Calculations with LDA in VASP determine the strain along [010] under uniaxial stress at which CoNi3Si8 (C2/m) has a volume per atom of 12.697 Å³, to within 0.008 Å³. The available settings are limited to -1, 0, +1 and +2 %.

Starting at 0 %, the calculation gives 12.591 Å³. Stretching a crystal usually gives it more volume. With the value too low, the next run uses +1 % and gives 12.643 Å³.

By a linear estimate the target lies at about +2.0 %. The next run is at the nearest available setting, +2 %: 12.697 Å³. This is within tolerance. The search ends.